### A wanted mean nearest-neighbour distance for ZnHgPb6Se8 (P2/m) by adjusting the biaxial strain in the (001) plane

At which biaxial strain in the (001) plane does the mean nearest-neighbour distance of ZnHgPb6Se8 (P2/m) reach 2.7753 Å, within 0.0008 Å? Runs with MACE-MPA-0 in MACE answer this. Only the settings -2.4, -1.2, 0, +1.2 and +2.4 % are available for calculation, and no values in between can be run.

A first run at 0 % yields 2.7813 Å.

That is too high, and one run does not show which way to go, so a second run follows at +1.2 %. It gives 2.7780 Å.

Drawing a straight line through the last two results puts the target near +2.2 %. The run at +2.4 %, the nearest setting, gives 2.7753 Å.

That result is within the tolerance, and the search stops after three runs.